# Tuning the isotopically pure lattice thermal conductivity at 300 K of LiCoO2 (R-3m) through the biaxial strain in the (0001) plane

The aim is to find the biaxial strain in the (0001) plane at which LiCoO2 (R-3m) has an isotopically pure lattice thermal conductivity at 300 K of 22 W/(m K), to within 1 W/(m K). The runs use PBEsol in VASP. Only a fixed set of settings can be run here: -1.2, 0, +1.2 and +2.4 %.

The first run, at 0 %, gives 30 W/(m K). The value is above the target. To see which way the setting acts, we try +1.2 % and get 25 W/(m K). The linear estimate from the last two runs is about +1.9 %. The closest available setting is +2.4 %, and it gives 21 W/(m K). That matches 22 W/(m K) within the tolerance, so no more runs are needed.